Search for a specified elastic constant C13 among crystals of space group P3m1

This memo describes a search among 8 crystals of space group P3m1 for one with an elastic constant C13 of 197 GPa, within 7 GPa. Candidates are calculated one by one with PET-MAD-S 1.6 in UPET 0.3.1.

The table below lists the mean nearest-neighbour distance of each candidate, as known from earlier calculations.

```
candidate,mean nearest-neighbour distance (Å)
SiGe3Pb2,2.599
GaIn2P3,2.455
WMoC,2.111
Ti2MoCN2,2.105
AlIn3SbAs3,2.620
In6SbAs3P2,2.616
Zn2Ga5Ge,2.533
Nb3Al2WC2,2.322
```

Earlier results for crystals of space group P3m1 show that those with a larger mean nearest-neighbour distance mostly have a lower elastic constant C13. This guides the choice of the next candidate.

For Zn2Ga5Ge, the first candidate, the calculated elastic constant C13 is 44 GPa.

Since the result falls short of the target, the next candidate should have a smaller mean nearest-neighbour distance. This is Ti2MoCN2 (2.105 Å), which gives 198 GPa.

The crystal sought has thus been found after two runs.